Question: at which biaxial strain in the (0001) plane does the minimum direct gap of Ga2SeS (P3m1) reach 1.46 eV, within 0.05 eV? We answer it with calculations using PBE+D3(BJ) in GPAW 26.7.0. The available settings are -4.5, -3, -1.5 and 0 %. There are no runs at any other setting.

Starting point: −3 %, which gives 1.83 eV. −1.5 % next, since the result is too high and a single run shows no direction. It gives 1.47 eV. That is within the tolerance, so the search stops here.